# Picking a crystal with a set formation energy from crystals that contain indium

To find a crystal among 11 crystals that contain indium with a formation energy of −0.835 eV/atom (within 0.040 eV/atom), I calculated candidates one at a time using r2SCAN in VASP 6.6.1.

The table below lists the volume per atom of each candidate, as known from earlier calculations.

```json
[
  {"candidate": "Al2GaInSbAsP2", "structure": "Cm", "volume per atom (Å³)": 24.30},
  {"candidate": "In2SeS", "structure": "P4/mmm", "volume per atom (Å³)": 23.92},
  {"candidate": "AlIn4As5", "structure": "I-4m2", "volume per atom (Å³)": 27.25},
  {"candidate": "InAu2BiO4", "structure": "P-3m1", "volume per atom (Å³)": 16.51},
  {"candidate": "GaInHgTe4", "structure": "I-4", "volume per atom (Å³)": 34.13},
  {"candidate": "Ga2In4AsP5", "structure": "Cm", "volume per atom (Å³)": 24.21},
  {"candidate": "InGe3H3O6", "structure": "R3m", "volume per atom (Å³)": 14.27},
  {"candidate": "In2Cu3Sn", "structure": "Amm2", "volume per atom (Å³)": 18.25},
  {"candidate": "YAlIn2N4", "structure": "I-4", "volume per atom (Å³)": 14.71},
  {"candidate": "KInTe2", "structure": "I4/mcm", "volume per atom (Å³)": 35.24},
  {"candidate": "In6Te", "structure": "R-3m", "volume per atom (Å³)": 36.17}
]
```

To pick the next candidate, it helps that earlier results for crystals that contain indium show the formation energy mostly rising with the volume per atom: a larger volume per atom tends to mean a higher formation energy.

1. I began with Ga2In4AsP5 and got a formation energy of −0.405 eV/atom.
2. That is too high, so a crystal with a smaller volume per atom comes next: InGe3H3O6, whose volume per atom is 14.27 Å³. It gives −1.053 eV/atom.
3. Based on a straight line through the previous two results, a volume per atom of about 17.61 Å³ should do it. That makes In2Cu3Sn (18.25 Å³) the best choice left, and it gives 0.159 eV/atom.
4. The last two results, joined by a straight line, reach the target at a volume per atom of about 14.99 Å³. So next is YAlIn2N4, with 14.71 Å³, giving −0.850 eV/atom.

Close enough: this is the crystal that was wanted.